Among 10 crystals of space group P3m1, a crystal with a band gap of 0.918 eV (tolerance 0.030 eV) was sought. Each candidate was calculated in turn with HSE06 in PySCF. All calculations used structures previously relaxed at the r2SCAN+D3(BJ) level.

Known values of the mean atomic mass for the candidates are tabulated below.

| candidate | mean atomic mass (u) |
|---|---|
| GaIn3S4 | 68 |
| GaIn3Se4 | 91 |
| Ga3InS4 | 57 |
| W2Se3S | 106 |
| Ga3InSe4 | 80 |
| GaIn3Se3S | 85 |
| TiSnS4 | 49 |
| GaIn3Te4 | 116 |
| Hf2Se3S | 104 |
| AlGaIn2Te4 | 105 |

Previous results for crystals of space group P3m1 had shown that a higher mean atomic mass was mostly accompanied by a smaller band gap, and the next pick was based on this.

Run one was done for GaIn3S4 and gave 1.579 eV. The value was above the target. W2Se3S followed, with a higher mean atomic mass of 106 u, and yielded 1.399 eV. Too high. The next candidate, GaIn3Te4, had a higher mean atomic mass (116 u) and gave 0.714 eV. The search ended without a match. Based on the results so far and the rule that guided the search, the wanted crystal was expected to have a mean atomic mass between 106 u and 116 u, but none of the untried candidates fell in that range. The closest result was that of GaIn3Te4, at 0.714 eV.